To find where the volume per atom of ZrHfN2 (P-6m2) equals 11.421 Å³ within 0.030 Å³, we vary the biaxial strain in the (0001) plane and calculate each setting with PBEsol in ABINIT 10.8.3. We compute this quantity only at -3, -2, -1 and 0 %.

The first run, at 0 %, gives 11.576 Å³. So far the value is too high. The known trend that stretching a crystal usually gives it more volume points toward -1 %, and the run there produces 11.402 Å³. This run satisfies the tolerance and completes the search. The runs, interpolated, reach precisely 11.421 Å³ at approximately -0.89 %.